Using PET-MAD-S 1.6 in UPET, I calculate the shear modulus of 13 crystals of space group P1 that contain nitrogen one at a time until one reaches 105.2 GPa within 3.0 GPa. The table gives the formation energy of each candidate, taken from earlier calculations.

| candidate | formation energy (eV/atom) |
|---|---|
| Al4B2P5N | -0.558 |
| Mg4SiGe2SnN8 | -0.841 |
| TaNbPN | -0.846 |
| In8SbAs4PN2 | -0.126 |
| ScGa4In3N8 | -0.561 |
| Mg4Si2GeSnN8 | -0.988 |
| Mg4SiGe3N8 | -0.922 |
| Al3GaPN3 | -0.997 |
| Ga3In2AsN4 | -0.287 |
| Mg3ZnSi4N8 | -1.295 |
| Al3Ga5P4N4 | -0.585 |
| AlIn5SbAs3PN | -0.273 |
| Al7GaP4N4 | -0.853 |

For crystals of space group P1 that contain nitrogen, earlier results link a higher formation energy to a lower value of shear modulus in most cases. I pick candidates with this in mind.

My first run is for In8SbAs4PN2, and the result is 26.0 GPa. That is too low, so I take a crystal with a lower formation energy next: Al3GaPN3, whose formation energy is -0.997 eV/atom. It gives 88.1 GPa. A linear estimate from the last two results gives a formation energy of roughly -1.237 eV/atom. The closest remaining candidate is Mg3ZnSi4N8 (-1.295 eV/atom), which yields 112.8 GPa. No untried candidate has a formation energy in the window from -1.295 eV/atom to -0.997 eV/atom, which is where the results and the search rule point. I therefore end the search after three runs. The nearest value came from Mg3ZnSi4N8: 112.8 GPa.